Target: a formation energy of −2.7298 eV/atom, within 0.1000 eV/atom. Candidates: 13 crystals that contain tantalum. Method: PBE in the unnamed code, one crystal per run. The table below gives the known mean atomic mass of each candidate.

| candidate | mean atomic mass (u) |
|---|---|
| TaNb2Sb3 (Cm) | 122.01 |
| TaSiC2 (P6_3mc) | 58.26 |
| Li2TaNbS6 (R3) | 48.01 |
| Ta5C2N3 (R-3m) | 97.08 |
| TaW3 (R-3m) | 183.12 |
| Ta2Mo3 (Fmmm) | 129.95 |
| Ti2TaCo8Ni (Pmm2) | 67.24 |
| Ta2V2CN3 (Fmm2) | 64.73 |
| Ta2Nb3P5 (R-3m) | 79.55 |
| TaNb2Co8Ni (Pmm2) | 74.74 |
| Ta3Mo (Fm-3m) | 159.70 |
| Y2TaAsO8 (Cm) | 46.81 |
| Y2TaSbO8 (Cm) | 50.71 |

We rely on a trend seen earlier for crystals that contain tantalum: where the mean atomic mass is higher, the formation energy is mostly higher as well. This helps decide which candidate comes next. We start with TaNb2Co8Ni. It gives −0.2051 eV/atom. To bring the value down toward the target, we try a lower mean atomic mass. Y2TaAsO8, at 46.81 u, gives −2.6591 eV/atom. This is close enough to the target, and the search among the candidates ends here after two runs.